The task is to locate the pressure for which the lattice parameter a of RuSn2 (I4/mcm) equals 6.128 Å, with a tolerance of 0.010 Å. All runs use PBEsol in VASP 6.6.1. Because the runs were restricted to 0, 5, 10, 15 and 20 GPa, intermediate settings are not considered here.

The first run, at 0 GPa, gives 6.357 Å.
It is known that pressure usually shortens the lattice parameters. With the current value too high, the search therefore continues at 5 GPa, where the result is 6.287 Å.
A straight line through the last two runs reaches the target at about 16.4 GPa. The nearest available setting is 15 GPa, which gives 6.176 Å.
A linear estimate based on the last two results gives about 19.3 GPa. At 20 GPa, the nearest available setting, the value is 6.130 Å.
The result is close enough to the target value of 6.128 Å, so the search ends after four runs.